For ZrRuN2 (R-3m), the minimum direct gap is to be brought to 0.60 eV, within 0.01 eV, by varying the biaxial strain in the (0001) plane. Calculations with PBE in VASP supply the values. Results can be obtained at -2, -1, 0, +1 and +2 %, but not at intermediate settings.

Run one is made at 0 % and gives 0.70 eV. Since the value is too high and one run cannot indicate the direction, -1 % is tried next and gives 0.66 eV.

A linear estimate from the last two results puts the target near -2.5 %. The closest setting available, -2 %, gives 0.60 eV. This meets the tolerance. The search is complete.